Among 11 crystals of two elements, a crystal with a Fermi velocity of 5.203 ×10⁵ m/s, within 0.200 ×10⁵ m/s, is sought. Candidates are calculated one after another with PBE, using CP2K. The underlying structures are those obtained from an earlier relaxation with PBEsol. Values of mean atomic mass, already available for each candidate, are as follows.

```
candidate    structure  mean atomic mass (u)
ScCu              Cmcm                    54
Mn3Ga           I4/mmm                    59
Hf2Pd           I4/mmm                   154
Cu3Ir             Cmmm                    96
TaC            WC type                    96
PdSi       zinc blende                    67
CoW             P4/mmm                   121
HfIr3       Cu3Au type                   189
YGa2            P6/mmm                    76
ZnCo           WC type                    62
CrNi3           I4/mmm                    57
```

In earlier results for crystals of two elements, the Fermi velocities and mean atomic masses mostly rise together: a higher mean atomic mass goes with a higher Fermi velocity. The search draws on this.

The first crystal taken up is Hf2Pd, and its Fermi velocity is found to be 4.901 ×10⁵ m/s.

This is below the target, so a crystal with a higher mean atomic mass is taken next. The choice is HfIr3, whose mean atomic mass is 189 u, and it gives 5.112 ×10⁵ m/s.

This lies within the tolerance, and the crystal is accordingly the one being looked for.